Calculations with CHGNet 0.3.0, carried out in the chgnet package, are used to find the biaxial strain in the (001) plane at which Mo2N (I4_1/amd) has an in-plane stress of -1.663 GPa, to within 0.300 GPa. At settings other than -2.4, -1.2, +1.2 and +2.4 %, no runs could be done.

A first run is made at +2.4 %. It gives 3.672 GPa. It is known that more stretching needs more tensile stress. With the current value too high, the search therefore moves to -1.2 %, where the result is -0.689 GPa.

Drawing a straight line through the two most recent results gives an estimate of about -2.0 %. At the nearest available setting, -2.4 %, the value is -1.739 GPa. This lies within the tolerance, and the search ends after three runs.